The task is to find which of 15 crystals of two elements has a density of 4.1 g/cm³, within 0.2 g/cm³. The density is calculated for one candidate at a time, with r2SCAN+D3(BJ) in VASP. For all candidates, the mean atomic mass is known in advance. The values follow.

| candidate | mean atomic mass (u) |
|---|---|
| CoO (CsCl type) | 37.47 |
| MgB2 (P6/mmm) | 15.31 |
| H4C (P1) | 3.21 |
| SbAs (R3m) | 98.34 |
| BAs (zinc blende) | 42.87 |
| PbS (CsCl type) | 119.63 |
| PbS (rock salt) | 119.63 |
| TiCd (P4/nmm) | 80.14 |
| InSe (rock salt) | 96.90 |
| YSe (rock salt) | 83.94 |
| BiSb (R3m) | 165.37 |
| TiAl (CsCl type) | 37.42 |
| GdCd (CsCl type) | 134.83 |
| In3As (ReO3 type) | 104.85 |
| CuO (P4/mmm) | 39.77 |

Earlier results cover crystals of two elements. In them, a higher density usually accompanies a higher mean atomic mass. That trend guides which candidate comes next. The first candidate is InSe. Its density comes out at 6.5 g/cm³. The result is above the target. So a crystal with a lower mean atomic mass comes next: BAs, at 42.87 u. It yields 5.3 g/cm³. Too high. The next pick is MgB2, whose mean atomic mass is lower, at 15.31 u. The result is 2.7 g/cm³. Drawn straight through the last two results, the line meets the target near 30.15 u in mean atomic mass. TiAl comes nearest of the rest, at 37.42 u. The value is 4.0 g/cm³. The match is found. The search ends here, after four runs.